Which of 15 films with (11-20) faces has a surface energy of 1.209 J/m², within 0.060 J/m²? The surface energy is calculated with SevenNet-0+D3(BJ) in SevenNet, one candidate at a time.

Each candidate's mean nearest-neighbour distance is available from earlier work, summarised here:

\begin{tabular}{lrrr}
\hline
candidate & crystal structure & film & mean nearest-neighbour distance (Å) \\
\hline
Zn5Te2Se2S(11-20) & R3m & 4.1 Å & 2.4218 \\
Ga2AsP(11-20) & R3m & 5.8 Å & 2.3621 \\
CaIn2P2(11-20) & P6\_3/mmc & 6.0 Å & 2.5966 \\
Al2O3(11-20) & R-3 & 9.6 Å & 1.8189 \\
LiBiO3(11-20) & R-3c & 8.1 Å & 1.9657 \\
MgSiN2(11-20) & P3m1 & 4.7 Å & 1.7714 \\
AlGa3Sb2As2(11-20) & P3m1 & 8.4 Å & 2.5022 \\
GaInAsP(11-20) & P3m1 & 8.1 Å & 2.4347 \\
La3YO6(11-20) & P3m1 & 3.8 Å & 2.2083 \\
AlGaIn2O6(11-20) & R-3 & 7.9 Å & 1.9379 \\
Ga5As3P2(11-20) & R3m & 7.9 Å & 2.3809 \\
Mg2ZnCdS4(11-20) & P3m1 & 6.0 Å & 2.3720 \\
ScAl3N4(11-20) & P3m1 & 6.4 Å & 1.8578 \\
ScCuS2(11-20) & P3m1 & 5.6 Å & 2.2988 \\
InGaZnO4(11-20) & R3m & 6.7 Å & 1.9504 \\
\hline
\end{tabular}

The choice is guided by a trend seen earlier for films with (11-20) faces: those with a larger mean nearest-neighbour distance tend to have a lower surface energy.

First up is CaIn2P2(11-20), which gives 0.921 J/m². Since the value falls short, we turn to GaInAsP(11-20), with a smaller mean nearest-neighbour distance of 2.4347 Å. The result is 0.636 J/m². Contrary to the rule of thumb, GaInAsP(11-20) moved the result away from the target. Other factors besides mean nearest-neighbour distance are at work, so the search continues. Since the value falls short, we turn to La3YO6(11-20), with a smaller mean nearest-neighbour distance of 2.2083 Å. The result is 1.102 J/m². That is too low, so a crystal with a smaller mean nearest-neighbour distance is next: LiBiO3(11-20), whose mean nearest-neighbour distance is 1.9657 Å. It gives 1.251 J/m². That matches 1.209 J/m² closely enough, so this crystal is the one.